We want the Debye temperature of GeO2 (rutile) to come to 714.22 K, within 20.00 K, and ask which share of Ge replaced by Si achieves this. The answer comes from PET-OMAD-S calculations in UPET. The choice is restricted to 0, 25, 50, 75 and 100 %, since these are the only settings at which a run can be made.

Starting at 100 %, we find 1147.43 K. An extreme setting was used first, and it produced a value above what we want. The search can only go one way from there. The next run, with 75 %, gives 1014.75 K. A linear estimate from the last two runs puts the target near 18 %. The nearest setting we can use is 25 %, and it gives 785.08 K. Drawing a straight line through the last two results, we expect the target at roughly 10 %. We run at 0 %, the closest available setting, and obtain 717.45 K. The search is finished, since this value is close enough to 714.22 K. It took four runs.